Locating the biaxial strain in the (010) plane at which AlNi (C2/m) attains a required density

We sought the biaxial strain in the (010) plane at which the density of AlNi (C2/m) reaches 5.802 g/cm³, within 0.010 g/cm³, using PET-MAD-S 1.6 calculations in UPET. Runs are available at -2, -1, 0, +1 and +2 % and at no other settings.

Starting at +1 %, we obtain 5.774 g/cm³. Given that stretching a crystal usually lowers its density, and that the value found so far is too low, the search continues at −1 %. The result there is 5.892 g/cm³. The results at −1 % and +1 % enclose the target. A run at the intermediate setting 0 % gives 5.838 g/cm³. Settings 0 % and +1 % are adjacent among those available, and the target of 5.802 g/cm³ lies between their results, yet neither result falls within the tolerance. The closer of the two is +1 %, with 5.774 g/cm³. A linear interpolation between the two results reaches the target at about +0.6 %.